We looked for the pressure that brings the band gap of Al2B3P2N3 (Cm) to 0.92 eV (tolerance 0.02 eV), calculating with r2SCAN in the unnamed code. The settings open to us are limited to 0, 5, 10, 15 and 20 GPa.

A first calculation at 15 GPa yields 0.83 eV. The value is below the target. With only one point the direction is unclear, so a second run at 5 GPa was made, giving 1.01 eV.

A straight line through the last two runs reaches the target at about 10.0 GPa. The nearest available setting is 10 GPa, which gives 0.92 eV. That falls within the tolerance, which ends the search after three runs.